Tuning the density of Al3GaAs2P2 (Pm) by biaxial strain in the (001) plane

For Al3GaAs2P2 (Pm), the biaxial strain in the (001) plane giving a density of 3.299 g/cm³, within 0.007 g/cm³, is located through PBE calculations in VASP 6.6.1. Runs are possible only at -1, 0, +1 and +2 %.

Run 1 is at −1 %: 3.442 g/cm³. The value is too high. Since stretching a crystal usually lowers its density, the next run uses 0 %, which gives 3.393 g/cm³. From a straight line through the last two points, the target lies near +1.9 %. At +2 %, the nearest setting, the result is 3.296 g/cm³. With this result inside the tolerance, the search ends. It took three runs.